Using PET-OMAD-S in UPET 0.3.1, I search for the pressure at which the elastic constant C44 of Ir (fcc) equals 306.2 GPa, within 1.0 GPa. The settings at which I am able to carry out runs are 0, 4, 8 and 12 GPa.

At 0 GPa the calculation gives 293.4 GPa.

Since I began at an extreme setting and the value was too low, every remaining candidate lies on one side of it. I therefore move to 4 GPa and obtain 306.5 GPa.

With this I have reached 306.2 GPa within the tolerance, after two runs in all.